We want the strain along a shortest lattice vector under uniaxial stress at which WSeS (single layer) has a band gap of 1.54 eV, give or take 0.04 eV. I used r2SCAN in VASP to find it. I can only run it at 0, +1, +2 and +4 %.

The first run, at +2 %, gives 1.66 eV.

This is too high. I needed a second point to see the direction. At +4 % I get 1.47 eV. So there is no setting that works. 1.54 eV lies between what +2 % and +4 % give, and they are adjacent. Both results are outside the tolerance. Of the two, +4 % is closer at 1.47 eV. A straight-line estimate gives about +3.3 % for the target.